Calculations with PBEsol in VASP are used to find the biaxial strain in the (001) plane at which the maximum zone-centre phonon frequency without LO shift of AlRu (CsCl type) comes to 314.51 cm⁻¹, to within 0.70 cm⁻¹. Calculations are available only at 0, +0.8, +1.6 and +2.4 %.

Starting at 0 %, the calculation gives 322.52 cm⁻¹. A value that is too high at the very edge of the range leaves only one direction open. Accordingly, +1.6 % is tried next, with a result of 314.10 cm⁻¹. This satisfies the tolerance. The search therefore ends, having required two runs in total.